Problem: at which share of Ga replaced by Al does the band gap of Ga5In3As8 (Amm2) reach 1.26 eV, within 0.05 eV? I answer this with r2SCAN calculations in VASP 6.6.1. The structures used here had already been relaxed with LDA. For the calculations, I am limited to 0, 20, 60, 80 and 100 %.

I start at 100 %, which gives 1.71 eV. Starting from the extreme setting gave a value that is too high, so I move inward to 80 %. The result is 1.49 eV. The straight line through the last two runs crosses the target at about 59 %. I therefore calculate at 60 %, the nearest setting, which yields 1.28 eV. This satisfies the tolerance, so no further run is needed.

The table below lists every run I made, in the order I made them.

| share replaced (%) | band gap (eV) |
|---|---|
| 100 | 1.71 |
| 80 | 1.49 |
| 60 | 1.28 |